For Si (P6_3/mmc), the volume per atom depends on biaxial strain in the (0001) plane. The aim is a value of 20.8 Å³, within 0.1 Å³. The calculations are done with spline MEAM in LAMMPS. The settings at which a calculation may be performed are restricted to 0, +1, +2 and +3 %.

The search begins at 0 %. There the value is 20.1 Å³. So far the result was too low. It is known that stretching a crystal usually gives it more volume. That pointed to +2 % as the next setting. The run gave 20.7 Å³. The value is close enough to the target. No further runs are needed.